### Looking for the right electron affinity among films with (110) faces

Out of 10 films with (110) faces, which one has an electron affinity of 4.58 eV, within 0.08 eV? We calculate electron affinity one candidate at a time with r2SCAN in GPAW. For each candidate, the band gap is already known from earlier calculations, as shown in the table.

| candidate | crystal structure | film | band gap (eV) |
|---|---|---|---|
| BAs(110) | zinc blende | 22.0 Å | 0.530 |
| MgTe2(110) | Pa-3 | 5.0 Å | 1.296 |
| SiGe(110) | zinc blende | 4.0 Å, H-capped | 2.436 |
| AlP(110) | zinc blende | 7.8 Å | 1.818 |
| HfO2(110) | P4_2/mnm | 10.4 Å | 3.248 |
| CsCl(110) | CsCl type | 11.2 Å | 5.153 |
| TaAlO4(110) | I4_1md | 6.9 Å | 3.894 |
| SrC2(110) | I4/mmm | 14.6 Å | 2.016 |
| ZnSnAs2(110) | I-42d | 10.3 Å | 0.566 |
| AlN(110) | zinc blende | 20.1 Å | 3.353 |

So to pick the next candidate, we lean on what earlier results show for films with (110) faces: those with a larger band gap mostly have a smaller electron affinity. We begin with TaAlO4(110) and get an electron affinity of 4.39 eV. Since the result is below the target, we pick AlN(110) with its smaller band gap of 3.353 eV. That gives 2.47 eV. So AlN(110) took us further from the target, even though band gap said otherwise. Band gap is only a rough guide, and the search continues. Since the result is below the target, we pick MgTe2(110) with its smaller band gap of 1.296 eV. That gives 3.93 eV. Too low. Next is ZnSnAs2(110), whose band gap is smaller at 0.566 eV, and it gives 4.53 eV. So this is the crystal we were looking for.